**Tuning the lattice parameter a of Co2PdRuSi8 (P4/mmm) by pressure**

We want to find the pressure at which the lattice parameter a of Co2PdRuSi8 (P4/mmm) reaches 3.74 Å, within 0.01 Å. To answer this, we run calculations with PBE in VASP. We can only run the calculations at 0, 2, 4 and 8 GPa.

We begin with a run at 4 GPa, which gives 3.77 Å.

So far the result is too high. We know that pressure usually shortens the lattice parameters. This points to 8 GPa, which yields 3.74 Å. The result falls within the tolerance, so no further run is needed.